### Which of the crystals that contain chlorine has the effective electron mass I need

Goal: find which of 14 crystals that contain chlorine comes to an effective electron mass of 0.147 mₑ, within 0.020 mₑ. I ran PBEsol in VASP 6.6.1, one candidate after another. I used structures that had already been relaxed with PBE. From earlier calculations I have the band gap for every candidate:

```
candidate	band gap (eV)
BaSrCl2F2 (R-3m)	3.8
K2AlAgCl6 (Fm-3m)	2.1
Cs2BrCl (P4mm)	4.2
K2ClF (Pma2)	4.9
SrPbCl4 (R-3m)	4.0
Ca2ClF3 (R3m)	5.7
CsSrICl2 (P4mm)	4.3
Cs2SnPbICl5 (Pmmm)	1.1
Tl3ICl2 (P-6m2)	2.0
CsSrI2Cl (Pm)	3.8
Cs2BrCl (R-3m)	4.3
K6CdCl8 (Fm-3m)	4.0
Cs2SnPbI5Cl (Pmmm)	1.0
Cs2AgAsCl6 (Fm-3m)	1.2
```

The choice follows a trend seen earlier among crystals that contain chlorine, where a larger band gap mostly goes with a larger effective electron mass.

First candidate: Ca2ClF3, with 0.541 mₑ. Above the target, so I went to a smaller band gap. BaSrCl2F2 (3.8 eV) gives 1.087 mₑ. For BaSrCl2F2 the value went the wrong way despite its band gap. The rule of thumb does not hold every time, and I carried on. To bring the value down I chose Cs2SnPbICl5, with a smaller band gap (1.1 eV). It gives 0.245 mₑ. Since the result is above the target, I picked Cs2SnPbI5Cl, with a smaller band gap of 1.0 eV. Its result is 0.148 mₑ. The result for Cs2SnPbI5Cl is 0.148 mₑ, close enough to 0.147 mₑ. Done after four runs.